## Finding the pressure that gives TaNbO5 (C2/m) its wanted volume per atom

The task: find the pressure that gives TaNbO5 (C2/m) a volume per atom of 13.531 Å³, within 0.020 Å³. We use PBEsol in VASP. Only the settings 0, 2, 4 and 6 GPa are available for a run, and the search stays within them.

Starting at 0 GPa, we find 13.777 Å³.

At this point the value is too high. The next run uses 4 GPa, because pressure lowers the volume per atom, and it gives 13.531 Å³.

This meets the target of 13.531 Å³ within the tolerance, after two runs in total.